## Which of the crystals of the CsCl type has the wanted density

This search goes through 12 crystals of the CsCl type to find a density of 7.1 g/cm³, within 0.3 g/cm³. We calculate the density with PBEsol in VASP for one crystal at a time.

We start from the mean atomic mass of each candidate, which the table gives:

\begin{tabular}{lr}
\hline
candidate & mean atomic mass (u) \\
\hline
InIr & 153.52 \\
InRh & 108.86 \\
InCo & 86.88 \\
IrW & 188.03 \\
HfSn & 148.60 \\
NaZn & 44.18 \\
TiCo & 53.40 \\
YTl & 146.64 \\
MgTa & 102.63 \\
YCd & 100.66 \\
MnCo & 56.94 \\
AlAg & 67.43 \\
\hline
\end{tabular}

Earlier results for crystals of the CsCl type guide the search. In these crystals, the density is mostly higher when the mean atomic mass is higher.

The search starts with MnCo, whose density comes out as 8.5 g/cm³. A lower mean atomic mass should bring the value down, so we try NaZn (44.18 u) and find 3.3 g/cm³. A linear estimate from the last two results points to a mean atomic mass near 53.50 u. The closest remaining candidate is TiCo (53.40 u), which yields 7.0 g/cm³. The crystal thus fulfils the condition, and the search ends after three runs.